Selecting films that contain scandium by density of states near the Fermi level

Which of 13 films that contain scandium has a density of states near the Fermi level of 0.26 states/eV per atom, within 0.05 states/eV per atom? Candidates are calculated one after another with PBEsol in the unnamed plane-wave code.

Earlier calculations give the mean nearest-neighbour distance of each candidate, as listed below.

```
candidate	crystal structure	film	mean nearest-neighbour distance (Å)
Mg3Sc2B10(10-11)	–	11 Å, Sc at the surface	1.95
Sc6In2O(111)	Fm-3m	5.1 Å	2.40
ScTe(11-20)	NiAs type	18.2 Å	2.87
La2Sc4Pt9Si6(010)	–	13 Å, La at the surface	2.53
Th3Sc2Ge10(001)	–	10 Å, Sc at the surface	2.69
La3Sc(100)	Imm2	7.2 Å	3.34
LuScSb(101)	–	7 Å, Lu at the surface	2.95
MgSc2Cu3Si3(10-10)	–	11 Å, Mg at the surface	2.53
Sc5GeTe4(110)	I4/m	12.9 Å	2.74
Sc9In7Tl2Te18(10-10)	–	11 Å, Tl at the surface	2.87
LuScS2(001)	–	11 Å, Sc at the surface	2.57
LaScSb(100)	I4/mmm	9.0 Å	3.09
ScInTe2(10-10)	–	11 Å, In at the surface	2.87
```

Among films that contain scandium, a larger mean nearest-neighbour distance has mostly gone with a higher density of states near the Fermi level in earlier results, and the search uses this to choose.

For Th3Sc2Ge10(001), the first candidate, the calculation gives 0.52 states/eV per atom. Too high a value calls for a smaller mean nearest-neighbour distance. The candidate La2Sc4Pt9Si6(010), with 2.53 Å, is calculated next and gives 0.39 states/eV per atom. From a linear estimate the target lies near a mean nearest-neighbour distance of 2.37 Å. Among the candidates left, Sc6In2O(111) at 2.40 Å is closest. It returns 1.37 states/eV per atom. Against expectation, the result for Sc6In2O(111) moves away from the target, so mean nearest-neighbour distance is not the only influence. With the result too high, Mg3Sc2B10(10-11) is chosen for its smaller mean nearest-neighbour distance of 1.95 Å. It returns 0.25 states/eV per atom. The search ends here, since this crystal meets the target of 0.26 states/eV per atom.